### Biaxial strain in the (10-10) plane required for a given band gap in Li2WGeO6 (R-3)

For Li2WGeO6 (R-3), the biaxial strain in the (10-10) plane is varied until the band gap comes to 2.56 eV within 0.02 eV. Method: LDA, program: SIESTA 5.4.2. Only the settings 0, +1.2, +2.4 and +3.6 % are available for calculation.

Starting at 0 %, a value of 2.67 eV is found. With the first value too high and the first setting already at the edge of the range, all remaining candidates lie on one side. The run at +1.2 % followed, giving 2.56 eV. This is within the tolerance, and the search ends.